## Finding the pressure that gives MgGeO3 (R-3) a target longitudinal speed of sound

Using PET-OMAD-S in UPET, we looked for the pressure at which the longitudinal speed of sound of MgGeO3 (R-3) equals 8.52 km/s to within 0.03 km/s. Runs are only possible at the following settings: 0, 4, 8 and 12 GPa.

The search begins at 0 GPa, where the value is 7.82 km/s. The first run used the setting at the very end of the range, and its result came out too low. That leaves only the settings on one side of it, so the next run used 8 GPa, which gave 8.28 km/s.

From a straight line through the previous two points, the target should lie at roughly 12.2 GPa. Running at the nearest setting, 12 GPa, gives 8.50 km/s. That is close enough to the target of 8.52 km/s, and no further runs are needed.